## Finding a crystal with the right ionisation energy among films with (100) faces

We have 12 films with (100) faces, and we want the one whose ionisation energy comes to 4.665 eV, give or take 0.100 eV. Each candidate gets its own r2SCAN calculation in the unnamed plane-wave code. From earlier calculations, we already know the mean nearest-neighbour distance of each candidate:

```
candidate        crystal structure    film  mean nearest-neighbour distance (Å)
In2BAs3(100)                  Imm2   7.8 Å                               2.2553
LaClO(100)                  P4/nmm   6.2 Å                               2.5612
TiSiO4(100)                   Cmmm  15.7 Å                               1.7882
Ba2HfSe4(100)               I4/mmm  10.2 Å                               2.7709
CuAsS(100)                    Pnma  11.3 Å                               2.2472
SrCaTi2O6(100)               I-42m   5.4 Å                               1.9480
WO3(100)                    P4/ncc  13.1 Å                               1.7870
Ca2PtO4(100)                  Pbam  11.4 Å                               2.0947
ZrTiO4(100)                   Pmma   5.8 Å                               1.9175
Zn2CdTe3(100)                I-4m2  11.0 Å                               2.6516
LaTaSiGeO8(100)              I-4m2   3.5 Å                               1.7649
CoSbS(100)                  Pmn2_1   3.6 Å                               2.2479
```

Earlier results for films with (100) faces show that those with a larger mean nearest-neighbour distance mostly have a lower ionisation energy, and we use this to guide the choice. Starting with WO3(100), the ionisation energy is 8.983 eV. Too high. Ba2HfSe4(100), whose mean nearest-neighbour distance is 2.7709 Å, is larger in mean nearest-neighbour distance and gives 4.660 eV. That settles it: this is the crystal we were looking for, found after two runs.